At which pressure does the lattice parameter a of InCu (R-3m) reach 3.0108 Å, to within 0.0100 Å? We answer this with PBE calculations in GPAW 26.7.0. Keep in mind that runs can be done only at 0, 5, 10, 15 and 20 GPa.

At 0 GPa, the first result is 3.1808 Å. The current result is too high. We know that pressure usually shortens the lattice parameters, so we move to 5 GPa, and the value there is 3.0908 Å.

From the last two runs, a linear estimate places the target at about 9.4 GPa. At 10 GPa, the nearest available setting, we obtain 3.0339 Å. Still short of the target, so we move on to 15 GPa, which gives 2.9859 Å. There is no setting that works here. The target of 3.0108 Å falls between the results for 10 GPa and 15 GPa, two neighbouring settings, and both miss it by more than the tolerance. 10 GPa is nearer, at 3.0339 Å. A straight-line estimate gives about 12.4 GPa.

The runs described above are listed here in the sequence in which they were done.

```
pressure (GPa),a (Å)
0,3.1808
5,3.0908
10,3.0339
15,2.9859
```